## Screening films with (11-20) faces for a target surface energy

Which of 11 films with (11-20) faces has a surface energy of 1.75 J/m² within 0.06 J/m² is determined by LDA calculations in GPAW, one candidate at a time.

Earlier calculations give the mean nearest-neighbour distance of each candidate, listed below.

| candidate | crystal structure | film | mean nearest-neighbour distance (Å) |
|---|---|---|---|
| Ga2AsP(11-20) | R3m | 3.9 Å | 2.32 |
| GaInSb2(11-20) | P3m1 | 4.4 Å | 2.61 |
| Si2Ge5C(11-20) | P3m1 | 7.5 Å | 2.19 |
| WN(11-20) | WC type | 7.1 Å | 2.10 |
| Cd3Te2Se(11-20) | P3m1 | 8.9 Å | 2.64 |
| Zn2CdSe3(11-20) | P3m1 | 4.0 Å | 2.37 |
| ZnCu(11-20) | R-3m | 5.2 Å | 2.44 |
| Al2SbAs(11-20) | R3m | 14.6 Å | 2.48 |
| GaInSbAs(11-20) | R3m | 8.5 Å | 2.54 |
| SrHfN2(11-20) | R-3m | 9.9 Å | 2.18 |
| CdHgTeS(11-20) | P3m1 | 4.3 Å | 2.49 |

In films with (11-20) faces, earlier results link a larger mean nearest-neighbour distance mostly to a lower surface energy. This trend guides which candidate comes next.

1. The first candidate is Al2SbAs(11-20), with a surface energy of 0.73 J/m².
2. The result is too low. Next is Si2Ge5C(11-20), whose mean nearest-neighbour distance is smaller (2.19 Å), giving 0.98 J/m².
3. This is too low, so a crystal with a smaller mean nearest-neighbour distance is next: WN(11-20), at 2.10 Å. It gives 2.30 J/m².
4. The last two results, joined by a straight line, point to a mean nearest-neighbour distance of about 2.14 Å. The nearest candidate left is SrHfN2(11-20) (2.18 Å), which gives 1.75 J/m².

This is within tolerance of the target, 1.75 J/m², so this crystal is the one sought. The search took four runs.